Dependence of the band gap of BiTeCl (P6_3mc) on biaxial strain in the (0001) plane

Calculations with G0W0@LDA in ABINIT are used to find the biaxial strain in the (0001) plane at which the band gap of BiTeCl (P6_3mc) is 1.86 eV, within 0.02 eV. The crystal structures used here had previously been relaxed with PBE+D3(BJ). Only the settings -1, 0, +1 and +2 % are accessible to the calculations.

The first run, at 0 %, gives 1.75 eV. As the result is too low and its dependence on the setting is not yet known, a second run follows at -1 %, which yields 1.86 eV. The target, 1.86 eV, is thus reached within the tolerance after two runs.